## A target maximum zone-centre phonon frequency without LO shift among crystals of two elements

We look for a crystal with a maximum zone-centre phonon frequency without LO shift of 356.7 cm⁻¹, give or take 10.0 cm⁻¹, among 14 crystals of two elements. Each candidate is calculated in turn with PET-MAD-S 1.6 in UPET. The table below gives the mean nearest-neighbour distance for each candidate, taken from earlier calculations.

| candidate | structure | mean nearest-neighbour distance (Å) |
|---|---|---|
| La3Ge7 | Cmmm | 2.9373 |
| Ag3Sn | Pmmn | 2.9576 |
| ScP | rock salt | 2.6626 |
| YBi | rock salt | 3.1620 |
| TaW2 | I4/mmm | 2.7628 |
| YZr | WC type | 3.3353 |
| GaP | zinc blende | 2.3594 |
| CaHg5 | F-43m | 3.2254 |
| LaP | rock salt | 3.0130 |
| AlN | rock salt | 2.0194 |
| W4C3 | Cmmm | 2.1502 |
| Ag2S | Pn-3m | 2.3493 |
| WMo3 | Immm | 2.7385 |
| Pt5Rh | P4/mmm | 2.7484 |

In crystals of two elements, as earlier results show, the maximum zone-centre phonon frequency without LO shift mostly decreases as the mean nearest-neighbour distance becomes larger. This served as our guide in the search.

The search begins with La3Ge7. Its maximum zone-centre phonon frequency without LO shift is 188.7 cm⁻¹. Since the value is too low, the next choice is ScP, with a smaller mean nearest-neighbour distance of 2.6626 Å. Its result is 291.1 cm⁻¹. A straight-line estimate through the latest two results gives a mean nearest-neighbour distance of about 2.4866 Å. Of the candidates not yet calculated, GaP lies nearest, at 2.3594 Å, and yields 350.1 cm⁻¹. This is the crystal we were looking for, so the search ends here.